Screening crystals of four elements by effective electron mass

The aim is to find, among 13 crystals of four elements, one whose effective electron mass is 0.699 mₑ within 0.060 mₑ. Candidates are done one at a time, with optB86b-vdW in VASP. The crystal structures used here were relaxed beforehand with r2SCAN.

The candidates and their minimum direct gaps from earlier calculations are listed in the table.

```
candidate,minimum direct gap (eV)
Si2GeSnO8 (Pmmm),2.5
TaNb2SbO10 (Pm),2.1
BaCaHf2O6 (I-42m),4.2
Sr2HfTiO6 (Amm2),2.9
Ba2HfTiO6 (Amm2),3.0
SrCaHf2O6 (I-42m),4.3
BaSrTi2O6 (Cm),2.3
Ti2Pt2SiGe (R3m),1.2
CaTi2PbO6 (P4/mmm),2.0
Si2GeSnO8 (Cmm2),2.6
HfSi2GeO8 (Pmmm),1.8
ZnAlGaSe4 (I-4),1.9
Al2BAsP2 (I-4m2),0.9
```

Earlier results for crystals of four elements show that a larger minimum direct gap mostly goes with a larger effective electron mass. This guides the choice among the candidates.

The search starts with HfSi2GeO8. The result is 0.480 mₑ. The value is too low. So the next pick is TaNb2SbO10, whose minimum direct gap is larger, at 2.1 eV. It gives 0.695 mₑ. Its value meets the target of 0.699 mₑ. This is the crystal that was looked for.